The question for this part of the work was which of 12 crystals of space group I-4m2 that contain oxygen reaches a density of 4.629 g/cm³, within 0.100 g/cm³. We answered it with PET-OMAD-S calculations in UPET, one candidate after another.

For each candidate we already had the mean atomic mass, as shown in the following table.

```
candidate   mean atomic mass (u)
La3Ti2N3O4                 51.54
HfGeO4                     52.52
VAlO4                      23.65
YScP2O8                    26.98
LaYV2O8                    38.14
VGaO4                      30.78
TiSnO4                     38.43
LuNbSiGeO8                 41.38
La3Si2N3O4                 48.24
Y2AsPO8                    34.31
HfTiO4                     48.39
VInO4                      38.29
```

The selection was guided by the trend seen earlier for crystals of space group I-4m2 that contain oxygen, in which a higher mean atomic mass mostly comes with a higher density.

The search opened with HfTiO4, which gave 6.397 g/cm³. With the value above the target, we moved to Y2AsPO8, whose mean atomic mass of 34.31 u is lower, and found 4.533 g/cm³. That matches the target of 4.629 g/cm³, and the search was complete.